Which of the crystals that contain aluminium reaches the wanted effective electron mass

This section follows a search through 10 crystals that contain aluminium for an effective electron mass of 1.2 mₑ, with a tolerance of 0.1 mₑ, where each candidate was calculated in turn with optB88-vdW in SIESTA. The calculations start from structures that had already been relaxed with PBE. For each candidate, the band gap is already known from previous calculations and is shown below.

```
candidate,structure,band gap (eV)
AlGaIn4P6,Pm,0.85
AlIn4N5,R-3m,0.43
Zn2Al3InO8,Cm,2.27
La2YAlO6,P4/mmm,1.93
AlGa2In3P6,Pm,1.01
LaLuSc2Al4O12,C2/m,3.66
AlGaInP3,Imm2,1.42
LiAlS2,R3m,1.62
Ta3Al3N8,R-3m,1.34
Al2Se3,Cc,2.09
```

Earlier results for crystals that contain aluminium show that those with a larger band gap mostly have a larger effective electron mass, and this guided the choice of candidates. For La2YAlO6, the first candidate, the calculated effective electron mass is 0.8 mₑ. The value is too low, which points to a crystal with a larger band gap, and Zn2Al3InO8, whose band gap is 2.27 eV, yields 0.3 mₑ. That Zn2Al3InO8 moves the result away from the target shows that the band gap is not the only factor at work, and the search carries on. Since the result lies below the target, the next candidate has a larger band gap. It is LaLuSc2Al4O12, at 3.66 eV, and it gives 1.2 mₑ. This is the crystal that was sought, and the search ends here.